## Finding a wanted formation energy among crystals of four elements

This section searches 12 crystals of four elements for a crystal with a formation energy of -0.767 eV/atom, allowing a deviation of 0.060 eV/atom. Calculations with MACE-MPA-0 in MACE are carried out for one candidate after another. Earlier calculations give the mean nearest-neighbour distance of each candidate, as listed in the following table.

| candidate | mean nearest-neighbour distance (Å) |
|---|---|
| Al4CoNiPt2 (Pm) | 2.466 |
| Si2CSO (Cc) | 1.790 |
| ZrTi2NbSi8 (Pmm2) | 2.529 |
| La6LuYO12 (R-3) | 2.311 |
| Zn2SiSnO6 (R3) | 1.884 |
| MgH2SeO5 (C2/c) | 1.488 |
| SrCaMg2O8 (P-1) | 1.752 |
| KSn2BiO6 (Fm-3m) | 2.203 |
| Zn3Cd2Se4S (R3m) | 2.488 |
| Al3Cu2AgO6 (C2/m) | 1.912 |
| NiPdPt6Si8 (Pm) | 2.409 |
| ZrTi3Si2Ge2 (Pm) | 2.555 |

Earlier results for crystals of four elements show that those with a larger mean nearest-neighbour distance mostly have a higher formation energy. This guides the choice of candidates.

Starting with Al3Cu2AgO6, the search obtains a formation energy of -2.158 eV/atom. Since the result is below the target, a crystal with a larger mean nearest-neighbour distance is chosen next. This is Al4CoNiPt2, whose mean nearest-neighbour distance is 2.466 Å, and its result is -0.762 eV/atom. Since this result is within the tolerance of the target value, the search among the candidates is complete.